Here the question is at which strain along [0001] under uniaxial stress the uniaxial stress of Mg2TiGeO6 (R3) comes to 2.07 GPa (within 0.40 GPa). Calculations with PBEsol in VASP provide the answer. Runs are available at -1.6, -0.8, +0.8 and +1.6 % and at no other settings.

A first run at +1.6 % returns 3.87 GPa. The value so far is too high. Since more stretching needs more tensile stress, the next run moved to −0.8 %, which gave −1.90 GPa.

From a straight line through the last pair of results, the target should be reached near +0.85 %. The nearest setting available to us is +0.8 %, and it yields 1.93 GPa. The result falls within the tolerance, so this setting is the one we keep.